Using the unnamed code with r2SCAN, I determine at which share of W replaced by Mo the maximum zone-centre vibration frequency of WTeSe (single layer) is 316.0 cm⁻¹, to within 2.0 cm⁻¹. The set of settings I can compute is fixed to 0, 33.3, 66.7 and 100 %, and no other setting can be checked.

The first run, at 33.3 %, gives 307.8 cm⁻¹.

With the value below the target and only one run done, I probe at 0 %. The result is 281.8 cm⁻¹.

That was the wrong direction. Next I take 66.7 %, on the other side, with a result of 317.3 cm⁻¹.

This is within the tolerance, so I stop here.

Interpolating between the runs, I would expect exactly 316.0 cm⁻¹ at about 62.1 %.